**Strain along [1-100] under uniaxial stress as a control on the volume per atom of Zn2Cd2SeS3 (P3m1)**

We ask at which strain along [1-100] under uniaxial stress the volume per atom of Zn2Cd2SeS3 (P3m1) reaches 22.82 Å³, within 0.01 Å³, and answer this with PBE+D3(BJ) calculations in SIESTA 5.4.2. Calculations are available only at the following settings: 0, +1.2, +2.4 and +3.6 %.

A first calculation at 0 % gives a value of 22.73 Å³. The current value is too low, and the physics offers a clear guide here: stretching a crystal usually gives it more volume. Following this, the search turns to +2.4 %, where the value is 22.89 Å³. Fitting a straight line to the last two results gives an estimate of about +1.3 %. The nearest available choice is +1.2 %, where the calculation returns 22.82 Å³. This meets the target of 22.82 Å³ within the tolerance, which concludes the search after three runs.